The question here is at which pressure the mean nearest-neighbour distance of AlGa3P4 (R3m) comes within 0.003 Å of 2.369 Å. I answered it with PET-OMat-S calculations in UPET 0.3.1. The answer has to come from runs at 0, 1.5, 3, 4.5 and 6 GPa, as I cannot run at any other setting.

My first run was at 0 GPa, and the result is 2.383 Å.

The current value is too high. From physics, pressure usually brings the atoms closer together. The next setting is therefore 1.5 GPa, and there the value is 2.368 Å.

I accepted this value, since it lies within the tolerance, and made no further runs.